### Matching a required band gap within crystals of space group Amm2 that contain arsenic

This section searches 9 crystals of space group Amm2 that contain arsenic for a band gap of 0.24 eV ± 0.05 eV. Calculations use PBE in FLEUR, one candidate at a time. Before the property calculations, each structure was relaxed with PBEsol. The candidates and their known mean atomic mass:

| candidate | mean atomic mass (u) |
|---|---|
| AlInAs2 | 72.9 |
| Ga2In2Sb3As | 101.2 |
| Ga2In2AsP3 | 67.1 |
| Al4As3P | 45.5 |
| Al2In2SbAs3 | 78.8 |
| Al4SbAs3 | 56.8 |
| Al2Ga2AsP3 | 45.2 |
| In4SbAs3 | 100.7 |
| Ga4AsP3 | 55.8 |

The choice of the next candidate follows a trend seen in earlier results for crystals of space group Amm2 that contain arsenic: a higher mean atomic mass mostly comes with a smaller band gap.

First calculated: Al4As3P, with a band gap of 1.31 eV. Above target. A candidate with a higher mean atomic mass is taken: Al2In2SbAs3, mean atomic mass = 78.8 u, giving 0.25 eV. With 0.25 eV, Al2In2SbAs3 meets the target of 0.24 eV after two runs.